We seek, among 9 crystals that contain hydrogen, one with a minimum direct gap of 1.16 eV (tolerance 0.06 eV). Candidates are calculated one by one with TASK in VASP. The geometries used here come from relaxations with r2SCAN+D3(BJ). The table gives the known mean atomic mass of each candidate.

| candidate | structure | mean atomic mass (u) |
|---|---|---|
| H2C9S2N2Cl2 | P-1 | 16.07 |
| H4C5 | P2_1/c | 7.12 |
| H5C9Cl | P-1 | 9.91 |
| TeH5C9ClO | P-1 | 17.19 |
| H11C19 | P2_1/c | 7.98 |
| H3C3S | P2_1/c | 10.16 |
| H5C9SClO | P-1 | 11.57 |
| HC2 | P2_1/c | 8.34 |
| H4C8N | P-1 | 8.78 |

In earlier results for crystals that contain hydrogen, the mean atomic mass and minimum direct gap mostly move in opposite directions, a higher mean atomic mass going with a smaller minimum direct gap. This shapes the choice.

Candidate 1 is H2C9S2N2Cl2, with a minimum direct gap of 1.57 eV. The value is too high. Moving to a higher mean atomic mass, TeH5C9ClO (17.19 u) gives 1.15 eV. The result agrees with the target of 1.16 eV within the tolerance, so this is the crystal sought.